Which of 9 crystals of space group I4mm has a minimum optical phonon frequency of 96.14 cm⁻¹, within 3.00 cm⁻¹? We calculate the minimum optical phonon frequency for one candidate at a time, with MACE-MPA-0 in MACE.

From earlier calculations we already know the bulk modulus for each candidate:

| candidate | bulk modulus (GPa) |
|---|---|
| Ca4BiSbO | 43.66 |
| ScNiPtSi2 | 136.04 |
| In2Ni3Au | 94.25 |
| Ca4BiPO | 46.39 |
| InCu2Au2Bi | 75.21 |
| SmCuBiO4 | 98.64 |
| CoIrRuSi6 | 171.27 |
| HfTiCrN3 | 224.15 |
| Ca4BiAsO | 44.80 |

Earlier results for crystals of space group I4mm show that those with a higher bulk modulus mostly have a higher minimum optical phonon frequency. We use this to guide the choice.

Candidate one is Ca4BiSbO, and its minimum optical phonon frequency is 65.87 cm⁻¹. Too low. We pick a crystal with a higher bulk modulus, In2Ni3Au (94.25 GPa), and get 47.83 cm⁻¹. In2Ni3Au does not follow the rule of thumb, since its result is further from the target. So bulk modulus is only a rough guide, and the search continues. Since the value is too low, the next candidate has a higher bulk modulus: CoIrRuSi6 with 171.27 GPa, giving 96.42 cm⁻¹. This is the crystal we were looking for.